The question here is at which biaxial strain in its plane the electron affinity of BN (single layer) reaches 1.41 eV, within 0.01 eV. I answered it with PBE calculations in CP2K. The set of possible settings is 0, +0.8, +1.6 and +2.4 %, and no others can be run.

The search begins at 0 %. Here the result is 1.13 eV.

The first result, taken at the outermost setting, was under the target. The search can only move one way from there, so +0.8 % followed, giving 1.23 eV.

A straight line through the last two runs reaches the target at about +2.24 %. The nearest available setting is +2.4 %. It gives 1.41 eV.

This is within the tolerance. The search is complete.